A crystal with a chosen transverse speed of sound among crystals of three elements

For 10 crystals of three elements I look for a transverse speed of sound of 2.230 km/s, allowing 0.060 km/s. The transverse speed of sound is calculated in VASP 6.6.1 with PBEsol, one candidate after another. Known beforehand is the mean atomic mass of each candidate. It is listed here.

```
candidate	mean atomic mass (u)
ZnTeO4 (P2/c)	43
TaInNi2 (Heusler)	103
NbGaN2 (P3m1)	48
Cu3AgBr4 (P-43m)	77
KHgCl3 (cubic perovskite)	69
NaAsSe2 (R3m)	64
GaInO3 (P6_3/mmc)	47
MgZnTe2 (P-4m2)	86
Al2CdSe4 (I-4)	69
CdFeO2 (P4/mmm)	50
```

For crystals of three elements, earlier results show that a lower transverse speed of sound mostly comes with a higher mean atomic mass. This guides my choice among the candidates. A first calculation, for KHgCl3, gives a transverse speed of sound of 1.544 km/s. The value falls short of the target. Next comes CdFeO2, with a lower mean atomic mass of 50 u, and it gives 2.428 km/s. Since the result lies above the target, I choose a candidate with a higher mean atomic mass. It is NaAsSe2 (64 u), and the result is 2.228 km/s. This crystal meets the target of 2.230 km/s, so the search ends here.